Among 13 crystals that contain indium, the search looks for one with a Debye temperature of 318 K (within 10 K). Each candidate is calculated separately with PBEsol in the unnamed code. Below, the candidates are listed with their mean atomic mass, which did not need to be calculated for the search.

| candidate | structure | mean atomic mass (u) |
|---|---|---|
| AlInPt6 | P4/mmm | 164.04 |
| InPO4 | I4_1/amd | 34.96 |
| AlGaInSb3 | Cm | 96.13 |
| YIn3C3 | P6_3/mmc | 67.06 |
| Ga2In5N7 | R3m | 57.97 |
| Ba3InO | Pm-3m | 108.56 |
| In2SbAs | Pmn2_1 | 106.58 |
| La2ScInO6 | P2_1/c | 53.36 |
| GaIn5Sb6 | P3m1 | 114.53 |
| Sc2InN3 | I4/mmm | 41.13 |
| AlInIr6 | P4/mmm | 161.89 |
| AlIn2AsP2 | Cm | 65.58 |
| InAg5 | P-62m | 109.03 |

Within crystals that contain indium, previous results show an opposite trend between the two properties: as the mean atomic mass increases, the Debye temperature mostly decreases. The next candidate is chosen with this in mind. The first candidate is In2SbAs, and its Debye temperature comes out as 212 K. The last result is too low, so a crystal with a lower mean atomic mass is next: AlIn2AsP2, whose mean atomic mass is 65.58 u. It gives 317 K. This is the crystal that was looked for, found after two runs.